Determination of the strain along [111] under uniaxial stress at which Ni3Ge (Cu3Au type) attains a specified density

Calculations with PBEsol in the unnamed code are carried out at several values of the strain along [111] under uniaxial stress until the density of Ni3Ge (Cu3Au type) lies within 0.006 g/cm³ of 9.353 g/cm³. The available runs are limited to the settings 0, +0.8, +1.6 and +2.4 %.

At 0 %, the starting point, the result is 9.429 g/cm³.

The search has so far produced a value that is too high. Because stretching a crystal usually lowers its density, it proceeds to +1.6 %, where the result is 9.356 g/cm³. The target of 9.353 g/cm³ is met at +1.6 %, with 9.356 g/cm³, after two runs.